The search concerns 11 crystals of three elements, of which one with a maximum zone-centre phonon frequency without LO shift of 480 cm⁻¹ (within 10 cm⁻¹) is wanted. Each maximum zone-centre phonon frequency without LO shift is calculated separately with MACE-MPA-0 in MACE 0.3.16. The mean atomic mass of each candidate is already known and is listed below.

| candidate | mean atomic mass (u) |
|---|---|
| Mg5SeS4 (Cm) | 32.9 |
| NaNiO2 (C2/m) | 28.4 |
| Zn2AgAu (Heusler) | 108.9 |
| Nb2AsP3 (Cm) | 58.9 |
| MnNi2Pt (Cmmm) | 91.9 |
| Tl3ICl2 (P-6m2) | 135.2 |
| LaYSe3 (P3m1) | 92.9 |
| Al2Au3Pd3 (R-3m) | 120.5 |
| SiSnS4 (F-43m) | 45.8 |
| Sn5Se2S3 (Imm2) | 84.8 |
| SrLiO2 (P4/mmm) | 31.6 |

Earlier results for crystals of three elements show that a higher mean atomic mass mostly goes with a lower maximum zone-centre phonon frequency without LO shift. This is used to guide the choice. A maximum zone-centre phonon frequency without LO shift of 226 cm⁻¹ is obtained for the first candidate, Sn5Se2S3. Too low a value is obtained, so the search moves to a lower mean atomic mass. For NaNiO2, with 28.4 u, the result is 486 cm⁻¹. The crystal sought is thus found after two runs.